Using PBE+D3 in SIESTA, we calculate the effective hole mass of 10 crystals of four elements one by one until one comes within 0.060 mₑ of 1.615 mₑ. We relaxed the structures with PBEsol first and then ran the calculations on them.

We start from the band gap of the candidates, which earlier calculations have already provided.

```
candidate           band gap (eV)
Ga3SbAsP (Imm2)             0.437
AlGaIn2Sb4 (I-4)            0.347
Ga3SbAsP (Cm)               0.344
MgZnHg2S4 (P3m1)            0.470
Al3Ga2As3P2 (Imm2)          1.446
ZnHgSnS4 (I-4)              1.513
Al2GaAs2P (P1)              1.438
Mg2SiGeN4 (P2_1)            3.518
AlInCdO4 (R3m)              1.038
Li2ZnGeO4 (C2/m)            2.642
```

For crystals of four elements, earlier results suggest that the band gap and the effective hole mass tend to rise together: a larger band gap mostly means a larger effective hole mass. That guides which candidate to try.

Starting with AlGaIn2Sb4, we get 0.059 mₑ.

That is too low. The next candidate, Li2ZnGeO4, has a larger band gap (2.642 eV) and gives 1.394 mₑ.

The result is below the target, so we move to a larger band gap and try Mg2SiGeN4, at 3.518 eV. It gives 1.592 mₑ.

So this crystal matches within the tolerance, and the search stops here.